For AgCl (rock salt), we search for the thickness of a film with (110) faces that gives a mean nearest-neighbour distance of 2.679 Å, with a tolerance of 0.007 Å. The calculations use PBEsol in VASP 6.6.1. You can pick from 3.8, 9.6, 15.4 and 21.2 Å, and no other settings are possible for the runs.

At 3.8 Å, our first calculation gives 2.533 Å.

The first run, at the outermost setting, gave a value that is too low. With that, the search can only move in one direction. Next comes 15.4 Å, with a result of 2.660 Å.

The last step went the right way but not far enough, so we go further, to 21.2 Å. That gives 2.681 Å.

With 2.681 Å at 21.2 Å, we are within tolerance, so the search ends here after three runs.